Search over thickness of a film with (100) faces for a target surface energy of ZnGeN2 (Pna2_1)

For ZnGeN2 (Pna2_1), the thickness of a film with (100) faces was sought at which the surface energy equalled 1.767 J/m² to within 0.002 J/m². The surface energy was calculated with PBEsol using VASP 6.6.1. No settings other than 5.5, 8.2, 10.9 and 13.6 Å could be used for the runs.

The initial setting was 5.5 Å, for which 1.587 J/m² was obtained. Since the first run already lay at an end of the range and fell below the target, the remaining choices lay on a single side. The search moved to 10.9 Å, where the result was 1.763 J/m².

The last step had gone in the right direction but not far enough, so the next run was made further on, at 13.6 Å. It gave 1.768 J/m². This value satisfied the tolerance set for the target, and the search finished after three runs in total.